Finding the pressure that gives YTaO4 (P2/c) the effective hole mass we want

Here is how I looked for the pressure that brings the effective hole mass of YTaO4 (P2/c) to 2.10 mₑ, within 0.01 mₑ. All runs used MS2 in VASP 6.6.1. All structures had been relaxed beforehand with PBE. For the setting itself, the options are limited to 0, 5, 10 and 15 GPa.

Starting at 5 GPa, the calculation gave 1.89 mₑ. The value was below the target, so I added a run at 0 GPa to see the direction. That gave 2.09 mₑ. That was close enough, so the search ended after two runs.